At which pressure does the band gap of InTl2I3 (Cmmm) reach 0.131 eV within 0.040 eV? Determined by calculations with PW91 in FLEUR MaX-R8.1. Prior structure relaxation: PBEsol. Runs are possible only at 0, 1.5, 3 and 4.5 GPa.

The first run, at 3 GPa, gives 0.381 eV. The result is too high, but a single run does not give the direction. At 1.5 GPa: 0.644 eV. A straight line through the last two runs reaches the target at about 4.4 GPa. The nearest available setting, 4.5 GPa, gives 0.150 eV. That matches 0.131 eV within tolerance, and the search stops here, after three runs.